## Finding the share of Te replaced by S at which FeTe2 (Pnnm) has a given lattice parameter b

We want the lattice parameter b of FeTe2 (Pnnm) to be 5.79 Å, within 0.04 Å. The question is which share of Te replaced by S gives this. Calculations with PBEsol in VASP 6.6.1 answer it. The runs can be done at 0, 25, 50, 75 and 100 %. No other settings are possible.

We start at 100 %. The result is 5.34 Å. The first run used a setting at one end of the range, and its value is too low. Only settings on one side remain. The next run uses 50 %. It gives 5.77 Å. This meets the target of 5.79 Å within the tolerance. The search took two runs.